## Minimum direct gap of Si3Ge5 (P3m1) as a function of pressure

Which pressure brings the minimum direct gap of Si3Ge5 (P3m1) to 1.643 eV? We accept results within 0.005 eV. Each run is done with PySCF at the PBE0 level. Structure relaxation was done separately, with PBE. Runs are only possible at 0, 0.5, 1, 1.5 and 2 GPa.

Starting point: 1 GPa. This gives 1.633 eV.

Too low so far. We do not yet know which way to move, so we test 0 GPa. This gives 1.581 eV.

The direction was wrong. The next run is at 2 GPa, on the other side, and it gives 1.682 eV.

The results at 1 GPa and 2 GPa bracket the target. We try 1.5 GPa, which lies in between. The result is 1.658 eV.

None of the available settings hits the target of 1.643 eV. It sits between the results for the adjacent settings 1 GPa and 1.5 GPa. Both are outside the tolerance. Of the two, 1 GPa is closer, with 1.633 eV. Linear interpolation reaches the target at about 1.20 GPa.

Below is a record of each run. The first row is the first run made.

```
pressure (GPa)  minimum direct gap (eV)
1                                 1.633
0                                 1.581
2                                 1.682
1.5                               1.658
```